**Thickness of a film with (001) faces needed for a given band gap of YN (rock salt)**

For YN (rock salt), the thickness of a film with (001) faces is adjusted until the band gap comes to 1.486 eV, within 0.020 eV. The band gap is calculated with HSE06@PBE in GPAW 26.7.0. The structures used here come from an earlier relaxation with PBE. Runs are available only at 4.9, 7.4, 9.8 and 12.3 Å.

The first run, at 9.8 Å, gives 1.404 eV. The value is below the target. The direction is not yet known. A second run at 4.9 Å gives 1.809 eV. The target lies between the results at 4.9 Å and 9.8 Å. The next run is at 7.4 Å, between them. It gives 1.480 eV. The search finished after three runs. The last result is within the tolerance.